At what thickness of a film with (110) faces is the ionisation energy of GaP (zinc blende) 5.309 eV, to within 0.006 eV? We find out with PBE+D3 calculations in VASP 6.6.1. The crystal structures come from an earlier relaxation with PBEsol. Runs are possible only at 3.8, 9.6, 15.4 and 21.1 Å.

The first try uses 3.8 Å and yields 5.551 eV.
The first run uses the setting at one end of the range and gives a value that is too high. Only settings on one side remain, so 15.4 Å comes next. It gives 5.293 eV.
With the target between the values at 3.8 Å and 15.4 Å, the next setting is 9.6 Å, between the two. It yields 5.308 eV.
With this result inside the tolerance, the search ends. It takes three runs in all.